**Finding the pressure that gives WO3 (P6/mmm) a set minimum direct gap**

Search over pressure for WO3 (P6/mmm): the minimum direct gap should come to 1.85 eV within 0.01 eV. Calculations: r2SCAN, VASP 6.6.1. The calculations used structures previously relaxed with PBEsol. Runs are limited to 0, 5, 10, 15 and 20 GPa.

The first run, at 0 GPa, gives 1.76 eV. First run at an extreme setting: the value is too low. All remaining settings lie on one side of it. Next is 10 GPa, with a result of 1.87 eV. The target sits between 0 GPa and 10 GPa, so 5 GPa is next. Result: 1.82 eV. The target of 1.85 eV falls between the results of two adjacent settings, 5 GPa and 10 GPa. Both miss the tolerance, so the search stops without a match. The best available is 10 GPa at 1.87 eV. A linear estimate places the target at about 8.0 GPa.